Among 13 crystals of three elements, we look for one with a volume per atom of 31.1 Å³, to within 0.7 Å³. Candidates are calculated one after another with PBE in Quantum ESPRESSO 7.5. Each candidate comes with its mean atomic mass, which is already known:

| candidate | structure | mean atomic mass (u) |
|---|---|---|
| ZnCd4S5 | Imm2 | 67.5 |
| Zr2TeN | P4/mmm | 81.0 |
| LiNbO3 | Amm2 | 29.6 |
| LaClO | P4/nmm | 63.5 |
| ZrSiC2 | P6_3mc | 35.8 |
| Ta3IrO8 | P2/m | 71.9 |
| NbCr3N4 | P4/mmm | 38.1 |
| GaCuTe2 | I-42d | 97.1 |
| Y3Sc4N7 | C2/m | 38.9 |
| Ta2CoMo | Heusler | 129.2 |
| VCo3N | Pm-3m | 48.3 |
| BaPt2S3 | P4_12_12 | 103.9 |
| La3CoBr3 | Pm-3m | 102.2 |

Guide for the search: in earlier results for crystals of three elements, a higher mean atomic mass mostly came with a larger volume per atom.

1. Starting with LaClO, the volume per atom comes out as 19.8 Å³.
2. Below the target: the next choice is La3CoBr3, with a higher mean atomic mass of 102.2 u, giving 31.5 Å³.

This is the crystal sought. It was found after two runs.